We look for the pressure at which Ni3Pt (Cu3Au type) has a maximum zone-centre phonon frequency without LO shift of 263.98 cm⁻¹. A deviation of up to 1.00 cm⁻¹ is accepted. Each run is a PBE calculation with VASP. Runs can be done at 0, 2, 4, 6 and 8 GPa and nowhere else. Any answer has to come from one of these settings.

Run 1 is at 2 GPa and gives 252.39 cm⁻¹. This is too low. One run does not show which way to go, so we try 4 GPa next. It gives 258.00 cm⁻¹. From a linear estimate, the target lies at about 6.1 GPa. We pick 6 GPa, the nearest available setting, and get 263.41 cm⁻¹. This value is close enough to the target of 263.98 cm⁻¹. The search took three runs.